### Choosing one of the crystals that contain indium by its band gap

My aim was to find a crystal among 12 crystals that contain indium with a band gap of 1.3 eV, allowing a deviation of 0.1 eV. Each candidate was calculated separately with BLYP in SIESTA. The crystal structures used here had already been relaxed with PBE. I started from the known mean atomic mass of the candidates, listed below.

```
candidate   structure  mean atomic mass (u)
Ga2InAsP2        Imm2                    65
In2CoNi        P4/mmm                    87
In4P3N            R3m                    71
Y3AlIn2N6        P4mm                    51
ScInN2           P3m1                    47
AlGaIn3N5         R3m                    51
Al4Ga3InN8         P1                    34
ScGaIn3N5         R3m                    53
Ga2InSb2As       P3m1                    95
AlGaIn2O6          R3                    42
Li4InGe         P-6m2                    36
In2O3            Pbcn                    56
```

I chose the next candidate based on earlier results for crystals that contain indium, where a higher mean atomic mass usually comes with a smaller band gap.

I started with In2O3, which gave 0.7 eV.

To bring the result up, I went to ScInN2, which has a lower mean atomic mass (47 u). Its result was 1.3 eV.

I took this crystal as the answer, having made two runs.